## Finding a crystal with a chosen ionisation energy among films with (100) faces that contain tellurium

To find which of 11 films with (100) faces that contain tellurium has an ionisation energy of 5.0 eV within 0.1 eV, I calculated the ionisation energy for one candidate at a time with PBE in CP2K 2026.2. For each candidate, the band gap is known from earlier work. The table lists them.

```
candidate	crystal structure	film	band gap (eV)
ZnCd4Te5(100)	Imm2	6.9 Å	1.6
Pb3TeSe2(100)	Immm	12.8 Å	1.0
HgWTeO6(100)	P-42_1m	10.6 Å	2.4
CaHfTeO2(100)	I4mm	7.6 Å	1.1
Sc2GeTe2Se2(100)	Imm2	5.7 Å	0.7
MnCdTe2(100)	Pmn2_1	4.6 Å	1.3
Cd2HgTe2Se(100)	I-4m2	9.2 Å	0.9
Sn4PbTe4Se(100)	I4mm	6.8 Å	0.2
CsLiTeO4(100)	I-4	15.1 Å	2.6
Pb6Te2SeS3(100)	C2/m	19.8 Å	0.4
AlGaTeO6(100)	P-42_1m	4.6 Å	1.7
```

Among films with (100) faces that contain tellurium, a larger band gap has mostly gone together with a higher ionisation energy in earlier results, and we can use that to pick candidates. The calculation for Pb3TeSe2(100), the first candidate, gives 4.6 eV. The result is below the target, so I moved to a crystal with a larger band gap, namely CaHfTeO2(100) (1.1 eV). That gives 3.0 eV. That goes against the rule of thumb: CaHfTeO2(100) is further from the target, so the band gap alone doesn't decide it. We are below the target, so I chose HgWTeO6(100), which has a larger band gap (2.4 eV). The calculation gives 7.5 eV. Fitting a straight line to the last two results gives a band gap of about 1.7 eV. The remaining candidate closest to that is AlGaTeO6(100) (1.7 eV), and it comes out at 8.2 eV. With AlGaTeO6(100) the value went the wrong way, which shows that the band gap is not the only factor. To bring the value down, the next candidate needs a smaller band gap. That is MnCdTe2(100), with 1.3 eV, which gives 5.1 eV. So this crystal is the one, found after five runs.